Calculations with PBE+D4 in CP2K were used to establish at which share of As replaced by P the volume per atom of CaCdAsCl (P-6m2) comes to 28.22 Å³, with a tolerance of 0.08 Å³. No settings other than 0, 25, 50, 75 and 100 % are accessible in the calculations.

The search was started at 75 %, where a value of 27.43 Å³ was obtained. A value below the target was obtained, and one run alone gives no direction, so 50 % was tried next, with the result 27.82 Å³.

From a straight line through the last two points, the target is expected at approximately 24 %, so the nearest available setting, 25 %, was used next, giving 28.21 Å³. The required value of 28.22 Å³ is reproduced within the tolerance. No further settings were tried.